## Search over pressure for a chosen mean nearest-neighbour distance of MoP (WC type)

At what pressure does the mean nearest-neighbour distance of MoP (WC type) come to 2.4329 Å within 0.0010 Å? I determined this with PBEsol calculations in VASP. The available runs cover 0, 2, 4, 6 and 8 GPa and nothing in between.

At 4 GPa the result is 2.4264 Å.

With the value too low, I used what is known from physics: pressure usually brings the atoms closer together. That pointed me to 2 GPa, and the run gave 2.4326 Å.

This result meets the target within the tolerance, and two runs were enough.